Screening indium-doped crystals for a target substitution energy

To find a substitution energy of 2.799 eV, within 0.100 eV, among 15 indium-doped crystals, we calculate the substitution energy of single candidates in turn, with r2SCAN in GPAW. For each candidate, the table lists the change in volume per atom from earlier calculations.

| candidate | crystal structure | defect | change in volume (%) |
|---|---|---|---|
| HfGeSn2O8 | Immm | In-doped, cell of 24 atoms | 1.462 |
| SnPb3S4 | P4/mmm | In-doped, cell of 32 atoms | -0.513 |
| Ge2SnTe3 | Cm | In-doped, cell of 24 atoms | -1.159 |
| AlGeP | P3m1 | In-doped, cell of 24 atoms | 1.925 |
| CaSi2 | R-3m | In-doped, cell of 24 atoms | 3.027 |
| Si7Ge2C3 | Cm | In-doped, cell of 36 atoms | 1.002 |
| Ge2SiN4 | spinel | In-doped, cell of 28 atoms | 3.076 |
| ZrHfGe2O8 | I-4 | In-doped, cell of 24 atoms | 3.827 |
| HfZn2 | cubic Laves | In-doped, cell of 24 atoms | 2.078 |
| MgCdS2 | R-3m | In-doped, cell of 28 atoms | 0.655 |
| NbSiAs | P4/nmm | In-doped, cell of 24 atoms | 2.507 |
| Ru4Si3Ge | R3 | In-doped, cell of 32 atoms | 1.456 |
| Ti3Al | P6_3/mmc | In-doped, cell of 24 atoms | 1.406 |
| MgZn2O3 | R3 | In-doped, cell of 24 atoms | 3.689 |
| Al5As4P | R3m | In-doped, cell of 30 atoms | 1.382 |

Among indium-doped crystals, a larger change in volume per atom has mostly gone together with a higher substitution energy in earlier results, and this guides our choice. Our first candidate, In-doped Ti3Al, has a substitution energy of 0.510 eV. Since we are below the target, we choose a crystal with a larger change in volume per atom. In-doped ZrHfGe2O8, at 3.827 %, gives 2.830 eV. This crystal meets the requirement, which completes the search.